# Minimum direct gap across crystals of 5 elements: searching for a target value

Out of 10 crystals of 5 elements, the goal is one with a minimum direct gap of 1.8 eV, within 0.1 eV. Candidates are calculated one after another with PBEsol in VASP.

The mean nearest-neighbour distance of every candidate is available from previous calculations, listed below.

| candidate | structure | mean nearest-neighbour distance (Å) |
|---|---|---|
| Zn2AlGa2InO8 | Pm | 1.9401 |
| Na6AsPSe4S4 | P1 | 2.4476 |
| Mg3CdSiSnO8 | R3m | 1.8916 |
| Na2ScH4ClO4 | P4/nmm | 1.4073 |
| RbKInAgCl6 | F-43m | 2.7526 |
| KMg2BO3F2 | R32 | 1.7625 |
| Mg4Si2GeSnO12 | P1 | 1.7737 |
| LiY3TeSeS3 | P-6 | 2.5076 |
| MgZn2GaInO6 | Pm | 1.9664 |
| ZnGa2In2CdO8 | Pm | 2.0072 |

A rule of thumb from earlier work on crystals of 5 elements: where the mean nearest-neighbour distance is larger, the minimum direct gap is mostly smaller. This guides the choice here.

First up is MgZn2GaInO6, with a minimum direct gap of 0.9 eV. We are below the target, so I chose KMg2BO3F2, which has a smaller mean nearest-neighbour distance (1.7625 Å). The calculation gives 4.8 eV. A linear estimate from the last two results suggests a mean nearest-neighbour distance of about 1.9193 Å. Among those left, Zn2AlGa2InO8 is closest with 1.9401 Å. Its result is 1.5 eV. A straight line through the last two results puts the target at a mean nearest-neighbour distance of about 1.9240 Å. Of the remaining candidates, Mg3CdSiSnO8 comes nearest (1.8916 Å), and it gives 1.8 eV. So this crystal is the one, found after four runs.